# Finding a chosen density among crystals that contain oxygen

Here the question is which of 9 crystals that contain oxygen gives a density of 6.05 g/cm³. A deviation of 0.10 g/cm³ is allowed. The density is calculated candidate by candidate, using vdW-DF-cx in SIESTA 5.4.2.

For each candidate, the mean atomic mass is known in advance. It is shown below.

```
candidate         mean atomic mass (u)
ZnWO4 (P2/c)                     52.20
LaSc2AlO6 (R3)                   35.18
Na2NiO2 (Immm)                   27.33
KNO3 (R3m)                       20.22
PbSb2O6 (P-31m)                  60.75
HfMnBr2O2 (Pmm2)                 70.87
Cu3AgO2 (R-3m)                   55.08
LiNbO3 (R-3c)                    29.57
Sr2CaWO6 (Fm-3m)                 49.52
```

Among crystals that contain oxygen, a higher mean atomic mass mostly goes with a higher density. Earlier results show this. We use it to pick the next candidate.

First comes LiNbO3. Its result is 4.56 g/cm³. The result is below the target. A crystal with a higher mean atomic mass is needed. Sr2CaWO6 has a mean atomic mass of 49.52 u, and it gives 5.86 g/cm³. The last two results define a straight line. That line meets the target at a mean atomic mass near 52.44 u. So ZnWO4 is next, at 52.20 u. It yields 7.81 g/cm³. Consider where the search now stands. Judging by the results and the search rule, the wanted mean atomic mass lies between 49.52 u and 52.20 u. Every candidate still untried falls outside this interval. The best result so far is that of Sr2CaWO6. It reached 5.86 g/cm³. The search therefore closes without a match.